Search over share of Mg replaced by Zn for MgO (rock salt). Goal: mean nearest-neighbour distance 2.132 Å ± 0.001 Å. Each run uses PBEsol in Quantum ESPRESSO. The available settings are limited to 0, 25, 50, 75 and 100 %.

Starting at 25 %, the calculation gives 2.115 Å. The result falls short of the target, but one point does not fix the direction. Second run at 50 %: 2.118 Å. The value moved toward the target without reaching it, so the next run goes further, to 75 %. It gives 2.127 Å. A straight line through the last two runs reaches the target at about 89 %. The nearest available setting, 100 %, gives 2.133 Å. The target is 2.132 Å, and this result is within tolerance. The search ends after four runs.